Problem: at which biaxial strain in the (11-20) plane does the mean nearest-neighbour distance of Cd2Hg2SeS3 (P3m1) reach 2.5445 Å, to within 0.0005 Å? This is answered by calculations with PBEsol in VASP 6.6.1. The runs are restricted to -1.5, -1, -0.5 and 0 %, and no other settings are available.

We start at -0.5 % and obtain 2.5479 Å. The current result is too high. Given that stretching a crystal usually moves its atoms apart, -1 % is the sensible next choice, and it yields 2.5444 Å. This is within the tolerance of the target, so the search ends here.